Searching crystals of space group Fm-3m that contain fluorine for a target formation energy

Which of 11 crystals of space group Fm-3m that contain fluorine has a formation energy of -2.3808 eV/atom, within 0.0500 eV/atom? We calculated the formation energy for one candidate at a time with PET-MAD-S 1.6 in UPET 0.3.1. The mean nearest-neighbour distance of each candidate is already known from earlier calculations:

| candidate | mean nearest-neighbour distance (Å) |
|---|---|
| K2PbBrF6 | 2.4161 |
| NaAsF6 | 1.8023 |
| K2SiF6 | 1.9548 |
| Rb2TlWF6 | 2.3402 |
| Rb2PbClF6 | 2.3983 |
| K2PbClF6 | 2.3873 |
| NaPF6 | 1.6951 |
| K2PbIF6 | 2.4501 |
| ScInAg2F6 | 2.2489 |
| KNa2AlF6 | 2.1007 |
| SrGeF6 | 1.8758 |

For crystals of space group Fm-3m that contain fluorine, earlier results show that a larger mean nearest-neighbour distance mostly goes with a higher formation energy. The choice of candidate follows this.

The first candidate is NaPF6, with a formation energy of -2.9673 eV/atom.

Too low. A larger mean nearest-neighbour distance should help, so K2SiF6 (1.9548 Å) comes next, giving -3.4415 eV/atom.

K2SiF6 does not follow the rule of thumb: its result lies further from the target, so the mean nearest-neighbour distance alone is not enough. We continued. Since the value falls short, we chose K2PbIF6, with a larger mean nearest-neighbour distance of 2.4501 Å, and obtained -2.0750 eV/atom.

From the last two runs, a linear estimate points to a mean nearest-neighbour distance of about 2.3393 Å. Rb2TlWF6, with 2.3402 Å, is closest among the rest and yields -2.3317 eV/atom.

This is the crystal sought, so the search ends here.